# Worked exercise: finding the shear strain between [110] and [001] that gives MnIr (P4/mmm) a chosen mean nearest-neighbour distance

The mean nearest-neighbour distance of MnIr (P4/mmm) depends on the shear strain between [110] and [001]. We look for the shear strain between [110] and [001] at which it equals 2.615 Å, within 0.003 Å. All runs use PET-OMat-S in UPET. Only the settings 0, +1.8, +3.6 and +5.4 % are available for the calculations.

At 0 %, the calculation gives 2.638 Å. The first setting lies at the end of the range. Its value is too high. So the search continues on the one side that is left, with +1.8 %. This gives 2.616 Å. That is close enough to 2.615 Å. No further run is needed.